Finding the biaxial strain in the (0001) plane that gives GaBP2 (P3m1) a set band gap

The task was to find the biaxial strain in the (0001) plane that brought the band gap of GaBP2 (P3m1) to 0.27 eV, within 0.02 eV. Calculations were done with PBE+D3(BJ) in GPAW. Only the settings -1.6, 0, +0.8 and +1.6 % were accessible to the calculations.

A first run at 0 % gave 0.23 eV.

The value was below the target, and the direction was not yet known, so we tried +1.6 % next. This gave 0.41 eV.

With the target between the values at 0 % and +1.6 %, the next choice was +0.8 %. This gave 0.33 eV.

The search ended without a match. 0 % and +0.8 % were adjacent settings whose results bracketed 0.27 eV, yet both fell outside the tolerance. 0 % came closest with 0.23 eV. Linear interpolation put the target at roughly +0.32 %.